# Finding the biaxial strain in the (010) plane that gives Sn2S3 (Pnma) a target mean nearest-neighbour distance

At what biaxial strain in the (010) plane does Sn2S3 (Pnma) reach a mean nearest-neighbour distance of 2.6118 Å, to within 0.0005 Å? Calculations with rVV10 in the unnamed code can settle this. The choice is limited to 0, +1, +2 and +3 %, so any answer has to be one of those.

I started at 0 %, which gives 2.6083 Å.

The value so far is too low. Since stretching a crystal usually moves its atoms apart, the next setting to try is +1 %, and that gives 2.6116 Å. The result is within the tolerance around the target, which ends the search after two runs.